### Locating a crystal with a specified substitution energy among point defects in crystals that contain tungsten

Of 15 point defects in crystals that contain tungsten, the aim was to identify one with a substitution energy of 1.3 eV, to within 0.1 eV. The substitution energy was obtained with rev-vdW-DF2 in VASP, candidate by candidate.

The table below lists the change in volume per atom of the candidates, as obtained in earlier calculations.

| candidate | crystal structure | defect | change in volume (%) |
|---|---|---|---|
| TaWTe2Se2 | P-6m2 | Al-doped, cell of 24 atoms | 0.997 |
| WMoTeS3 | P3m1 | Sb-doped, cell of 24 atoms | 3.983 |
| TaWSe2S2 | P3m1 | Cl-doped, cell of 24 atoms | -1.513 |
| W2TeSe3 | P3m1 | Nb-doped, cell of 24 atoms | 0.379 |
| WMo3Te6S2 | P-6m2 | I-doped, cell of 36 atoms | 1.811 |
| W2Mo2Te7Se | P3m1 | In-doped, cell of 36 atoms | 2.018 |
| TaWS4 | P-6m2 | P-doped, cell of 24 atoms | 0.090 |
| NbWTe2Se2 | P3m1 | In-doped, cell of 24 atoms | 3.133 |
| TaWSe4 | P-6m2 | Sb-doped, cell of 24 atoms | 4.127 |
| WTeSe | P-6m2 | Sb-doped, cell of 24 atoms | 0.357 |
| HfWTe3S | P3m1 | V-doped, cell of 24 atoms | -2.505 |
| W2Te3S | P3m1 | Sb-doped, cell of 24 atoms | 1.998 |
| W3MoSe4S4 | Pmm2 | Cl-doped, cell of 24 atoms | -1.639 |
| W4SeS7 | P3m1 | Cl-doped, cell of 36 atoms | 0.040 |
| WMo3Te4Se4 | P3m1 | Bi-doped, cell of 48 atoms | -0.178 |

Earlier results for point defects in crystals that contain tungsten showed that those with a larger change in volume per atom mostly had a higher substitution energy, and this guided the choice of candidates.

1. Starting with In-doped W2Mo2Te7Se, the substitution energy was found to be 3.1 eV.
2. The result was too high. A candidate with a smaller change in volume per atom was therefore chosen, Bi-doped WMo3Te4Se4 at -0.178 %, and it gave 1.3 eV.

It was thus the crystal the search had aimed at, and no further candidates were examined.